## Matching a set volume per atom for WMoSe4 (P-3m1) by varying the strain along [11-20] under uniaxial stress

The volume per atom of WMoSe4 (P-3m1) is calculated at several values of strain along [11-20] under uniaxial stress with PBE+D3(BJ) in VASP, until it reaches 20.106 Å³ to within 0.020 Å³. The settings open to calculation are limited to -1.2, 0, +1.2 and +2.4 %.

At 0 %, the first calculation gives 19.803 Å³. At this stage the result is too low. It is known that stretching a crystal usually gives it more volume, so the search moved to +1.2 %, which gave 19.956 Å³. A straight line through the last two runs reaches the target at about +2.4 %. The nearest available setting is +2.4 %, which gives 20.102 Å³. That is close enough to the target of 20.106 Å³, and the search stops after three runs.